Using PBE as run in VASP, calculations are performed for KCl (rock salt) at several values of the share of K replaced by Tl until its electronic permittivity lies within 0.09 of 3.24. For this question, the available settings are 0, 25, 50 and 100 %. Runs at any setting in between cannot be made.

At 0 %, the first run gives a value of 2.28.

The search began at one of the two extreme settings, and the value obtained there was too low. This leaves only the settings on a single side as options, and 50 % was run next. It gave 3.24. This is within the tolerance, and the search ends here after two runs.